Choosing the biaxial strain in the (0001) plane that gives Hf3Se2S4 (P-3m1) a wanted density

Here the task is to find which biaxial strain in the (0001) plane gives Hf3Se2S4 (P-3m1) a density of 6.87 g/cm³, within 0.02 g/cm³, and PBE+D3(BJ) calculations in VASP 6.6.1 do the work. Keep in mind, though, that runs are possible at -1, 0, +1 and +2 % and nowhere in between.

First we try 0 %. That gives 6.77 g/cm³.

The value so far is too low, and since stretching a crystal usually lowers its density, the next setting to try is -1 %, which gives 6.87 g/cm³. That is close enough, and with two runs made the search is finished.